# Finding a crystal with a wanted minimum direct gap among crystals that contain gallium

Among 8 crystals that contain gallium, which has a minimum direct gap of 0.777 eV? We accept a deviation of 0.080 eV. The minimum direct gap comes from PBEsol calculations in VASP 6.6.1, one candidate at a time. Earlier calculations give the volume per atom of each candidate:

```json
[
  {"candidate": "GaBiO3 (R-3c)", "volume per atom (Å³)": 11.6},
  {"candidate": "Li2Ga2TeO3 (C2)", "volume per atom (Å³)": 17.1},
  {"candidate": "Al2Ga3Sb3P2 (Imm2)", "volume per atom (Å³)": 25.1},
  {"candidate": "AlGa2SbP2 (I-4m2)", "volume per atom (Å³)": 22.8},
  {"candidate": "YAl6GaN8 (Pm)", "volume per atom (Å³)": 11.4},
  {"candidate": "YGa5N6 (Cm)", "volume per atom (Å³)": 12.3},
  {"candidate": "AlGaO3 (Imma)", "volume per atom (Å³)": 9.2},
  {"candidate": "AlGa6InN8 (Cm)", "volume per atom (Å³)": 11.7}
]
```

In crystals that contain gallium, a larger volume per atom tends to come with a smaller minimum direct gap. Earlier results show this, and it steers the next pick. Starting with GaBiO3, we obtain 2.525 eV. This lies above the target. We move to a larger volume per atom and pick AlGa2SbP2 (22.8 Å³). It gives 0.469 eV. Since the value is too low, the next candidate has a smaller volume per atom. That is Li2Ga2TeO3, with 17.1 Å³. Its result is 1.929 eV. No crystal was found. Judging by the results and the search rule, the wanted volume per atom lies between 17.1 Å³ and 22.8 Å³. Every untried candidate falls outside this window. The nearest value came from AlGa2SbP2, with 0.469 eV.